# Selecting one of the crystals of four elements by its minimum direct gap

This search goes through 14 crystals of four elements to find a minimum direct gap of 3.7 eV within 0.2 eV. The calculations use HSE06@PBE in GPAW, one candidate at a time. All crystal structures had previously been relaxed using PBE. The mean atomic mass is available for all candidates and appears in the following table.

| candidate | structure | mean atomic mass (u) |
|---|---|---|
| RbLuSO | R3m | 77 |
| MgZn2HgSe4 | Pmm2 | 84 |
| Ba2NbBiO6 | Amm2 | 67 |
| AlGa3As2P2 | Pmm2 | 56 |
| SrHfAl2O6 | R32 | 42 |
| Na2SbH2Cl | Pm | 34 |
| Li2HfWO6 | R3 | 47 |
| Zn3Cd3Te4Se2 | P3m1 | 100 |
| Mg2Cd2HgSe5 | P3m1 | 87 |
| Mg2HfSiO6 | R3 | 35 |
| Ca2InAgO4 | P4/mmm | 46 |
| Li2H2SO | Pm | 11 |
| Sr2ZnWO6 | Fm-3m | 52 |
| BaSrMg4Sb4 | P-3m1 | 81 |

The choice of candidates is guided by earlier results for crystals of four elements. In these, the minimum direct gap is mostly smaller when the mean atomic mass is higher.

For Zn3Cd3Te4Se2, the first candidate, the minimum direct gap is 0.9 eV. Since the value is too low, Ba2NbBiO6 is taken next for its lower mean atomic mass of 67 u. The result is 1.8 eV. Too low a result calls for a lower mean atomic mass. The candidate SrHfAl2O6, at 42 u, gives 5.5 eV. Since the value is too high, AlGa3As2P2 is taken next for its higher mean atomic mass of 56 u. The result is 1.9 eV. The last two results, joined by a straight line, point to a mean atomic mass of about 49 u. Li2HfWO6 is nearest among those left (47 u) and gives 5.0 eV. From a straight line through the last two results, the target lies at a mean atomic mass of about 51 u. The next candidate is Sr2ZnWO6, with 52 u. Its result is 4.8 eV. The search ended without a match after six runs. Based on the results so far and the search rule, the sought crystal should have a mean atomic mass between 52 u and 56 u. None of the untried candidates falls in this range. The closest result was that of Sr2ZnWO6, with 4.8 eV.